Using PET-MAD-S 1.6 in UPET, we will calculate the shear modulus of 13 crystals of two elements one by one until we find one at 30 GPa, allowing a deviation of 3 GPa. The table below collects the volume per atom for all candidates, known from earlier calculations.

| candidate | volume per atom (Å³) |
|---|---|
| GaNi (CsCl type) | 11.9 |
| Ag3Sb (Cu3Au type) | 19.3 |
| GaPb4 (I4/mmm) | 29.0 |
| VMo3 (Immm) | 15.1 |
| TiO2 (P4_2/mnm) | 10.4 |
| HfAl2 (P6/mmm) | 17.4 |
| CuHg (CsCl type) | 16.2 |
| LiGa (Fd-3m) | 14.8 |
| Li3Mg5 (Im-3m) | 20.8 |
| Mg2B (rutile) | 17.9 |
| ZrOs (CsCl type) | 17.5 |
| NbRu2 (cubic Laves) | 15.4 |
| MgPd (R-3m) | 16.3 |

Among crystals of two elements, those with a larger volume per atom have mostly shown a lower shear modulus in earlier results. That rule guides the choice here.

As a first try, GaPb4 gives 6 GPa.

This is too low, so a crystal with a smaller volume per atom is taken next: Li3Mg5, with 20.8 Å³. It gives 16 GPa.

That falls short, so the next candidate is Mg2B, with a smaller volume per atom of 17.9 Å³. Its result is 31 GPa.

This is the crystal we were looking for, so the search is finished.